### Matching a target minimum direct gap in Cd2SeSO8 (Pm) by varying the biaxial strain in the (001) plane

The question here is at which biaxial strain in the (001) plane the minimum direct gap of Cd2SeSO8 (Pm) reaches 2.474 eV, within 0.010 eV. We answer it with PBE calculations in VASP. The available settings for this search are -1, 0, +1 and +2 %, so the answer has to be taken from these alone.

At +2 %, the starting point, the result is 2.304 eV.
With the first run at the extreme setting and its value too low, there is no room to move outward. The search proceeds with +1 % and obtains 2.377 eV.
A straight line through the last two runs reaches the target at about -0.3 %. The nearest available setting is 0 %, which gives 2.445 eV.
The direction was right and the step too short. A run further on, at -1 %, gives 2.510 eV.
The target of 2.474 eV lies between the results for -1 % and 0 %. These are neighbouring settings, and neither is within the tolerance, so the search stops without a match. Of the two, 0 % is closer, at 2.445 eV. Drawing a straight line between the results, the target would be reached at about -0.4 %.